At which biaxial strain in its plane does the film height of Hf3TiSe7S (single layer) reach 3.25 Å, within 0.01 Å? This is answered by calculations with PBEsol in Quantum ESPRESSO. The setting can take only the values 0, +1, +2 and +4 %, and each run uses one of these.

We begin at +1 %, which yields 3.22 Å. With the value below the target and no trend yet known, the next run is at +2 %. It yields 3.18 Å.

A linear estimate gives about +0.3 %. The next run uses the nearest available setting, 0 %, and yields 3.25 Å. This meets the target of 3.25 Å within the tolerance. The search is complete.

The following table gives the runs in the sequence in which they were carried out.

```
strain (%),height (Å)
1,3.22
2,3.18
0,3.25
```